## Search over biaxial strain in the (100) plane for a target mean nearest-neighbour distance of MgZn4O5 (I-4m2)

The mean nearest-neighbour distance of MgZn4O5 (I-4m2) was to be brought to 1.949 Å, within 0.001 Å, by choice of the biaxial strain in the (100) plane. The runs used rigid-ion Morse in LAMMPS. Runs were possible only at the following settings: -4.5, -3, -1.5 and 0 %.

The run at 0 % came first and gave 1.966 Å. So far the value had been too high. It is known that stretching a crystal usually moves its atoms apart. On that basis -1.5 % was chosen next, and it gave 1.956 Å. A linear estimate from the last two runs put the target at about -2.5 %. The run was made at -3 %, the nearest available, and gave 1.949 Å. This was within the tolerance, and the search ended after three runs.